## Locating the biaxial strain in the (001) plane at which K2Te (antifluorite) attains a prescribed band gap

Calculations with WC in GPAW are used to determine the biaxial strain in the (001) plane at which K2Te (antifluorite) attains a band gap of 2.124 eV, to within 0.005 eV. Only the settings -2, -1, 0, +1 and +2 % are open to calculation, which means that the value in question has to be located within this fixed set.

We begin at +1 %, where the calculation gives 2.166 eV. The result exceeds the target. With only one run it is not yet known which way the setting should change, so a second run follows at 0 %, and it yields 2.208 eV. A straight line through the last two runs reaches the target at about +2.0 %. The nearest available setting is +2 %, which gives 2.123 eV. With this value inside the tolerance, the search comes to an end.